In this exercise we look for the pressure at which PdSb (NiAs type) has a volume per atom of 19.821 Å³, within 0.030 Å³. The calculations are done with PBEsol in VASP 6.6.1. The setting cannot be varied freely here, because results can be obtained at 0, 1, 2 and 4 GPa and at no other values.

At 0 GPa, the starting point, the result is 20.134 Å³. So far the value is too high. Since pressure lowers the volume per atom, the next setting should lie on the side that corrects this, and we therefore try 2 GPa, which gives 19.820 Å³.

This falls within the tolerance, and with it the search ends after two runs in all. To hit 19.821 Å³ exactly, interpolation between the runs suggests a setting of about 1.99 GPa.